### The shortest interatomic distance of InSb (zinc blende) as a function of biaxial strain in the plane normal to [001]: locating the target

This part of the work searches over biaxial strain in the plane normal to [001] for InSb (zinc blende) until its shortest interatomic distance matches 2.794 Å to within 0.002 Å, using LDA calculations in the unnamed plane-wave code. For now, the set of settings we can run is limited to -3, -1, 0, +1.5, +2 and +2.5 %.

The first run, at −3 %, gives 2.769 Å. Our current value is too low, and stretching a crystal usually moves its atoms apart. That tells us which side to search, so the next setting was −1 %, giving 2.785 Å.

The linear estimate from the two most recent runs is about +0.12 %, so we went to the nearest available setting, 0 %. That gives 2.793 Å. We are now within the tolerance of the target, so no further runs are needed. In total the search took three runs.

Below is the complete list of runs, kept in the order they were made.

| strain (%) | shortest distance (Å) |
|---|---|
| −3 | 2.769 |
| −1 | 2.785 |
| 0 | 2.793 |